### Screening of crystals that contain barium for bulk modulus

Among 14 crystals that contain barium, a crystal is sought whose bulk modulus equals 153 GPa, within 6 GPa. Each candidate is calculated in turn with PBE in the unnamed plane-wave code. Each candidate's formation energy, from earlier calculations, appears in the table below.

```
candidate,structure,formation energy (eV/atom)
BaSnSO2,P4/mmm,-1.59
BaSc4Si3,P4/mmm,-0.51
BaCa5,C2/m,0.02
BaZn4Si3,P4/mmm,-0.17
BaSrNb2O6,P4/mmm,-2.84
CsKBa4As2Br4,Imm2,-1.64
Ba2MoPbO6,P4/mmm,-2.02
Ba2TiRuO6,P4/mmm,-2.43
BaSrHfTiO6,F-43m,-3.20
Ba4Zr2SnPbO12,I4/mmm,-2.60
BaSrSi4,C222_1,-0.37
BaCaSi4,P-3m1,-0.36
BaSrCa2N2Cl2,R3m,-1.45
BaCaRu2O6,Fm-3m,-1.69
```

Among crystals that contain barium, a higher formation energy has mostly gone with a lower bulk modulus in earlier results. The choice of candidate follows this. For the first candidate, BaCaSi4, the bulk modulus comes out as 55 GPa. A lower formation energy is needed after this low result, and Ba2TiRuO6, at -2.43 eV/atom, is calculated next, giving 156 GPa. The result matches the target of 153 GPa within the tolerance, so this is the crystal that was looked for.